This section determines the biaxial strain in the (0001) plane at which GaIn3Se3S (P3m1) has a density of 5.42 g/cm³, within 0.02 g/cm³, using PBE+D3(BJ) in VASP. For this search, the permitted settings are -3, -1.5, 0, +1.5 and +3 % and no others.

Starting at +3 %, the calculation yields 5.03 g/cm³. So far the value is too low. Since stretching a crystal usually lowers its density, the next setting lies on the side that corrects this, and 0 % gives 5.19 g/cm³.

According to a straight line through the last two runs, about -4.3 % should meet the target. The run at -3 %, the closest setting, gives 5.41 g/cm³. Since the result falls within the tolerance of the target, the search ends.